**Finding a target minimum direct gap among sheets that contain sulfur**

A minimum direct gap of 1.00 eV, within 0.04 eV, is looked for among 10 sheets that contain sulfur. Candidates are calculated singly with rev-vdW-DF2 in VASP. From earlier calculations, the following values of mean nearest-neighbour distance are available for the candidates:

```
candidate,form,mean nearest-neighbour distance (Å)
GeSnS2,4 layers,2.51
ZrPtSe2S2,single layer,2.48
Al8Te2Se3S3,single layer,2.44
HfSn2Se5S,2 layers,2.66
WMoS4,2 layers,2.41
Sb4Se3S3,2 layers,2.62
GaIn3Se3S,single layer,2.56
ZnSnS2,single layer,2.44
Ge2Sn2Se3S,2 layers,2.60
W2MoSe2S4,single layer,2.44
```

For sheets that contain sulfur, earlier results indicate that the minimum direct gap is mostly smaller when the mean nearest-neighbour distance is larger. This trend was applied when selecting candidates.

GeSnS2 is calculated first, and its minimum direct gap comes out as 0.67 eV.

The result is below the target. Al8Te2Se3S3, whose mean nearest-neighbour distance is smaller (2.44 Å), is calculated next, and 1.37 eV is obtained.

Following a straight line through the last two results, a mean nearest-neighbour distance of about 2.48 Å should fit. ZrPtSe2S2, with 2.48 Å, is the nearest remaining and gives 0.96 eV.

The search is complete at this point. The crystal sought is this one, found after three runs.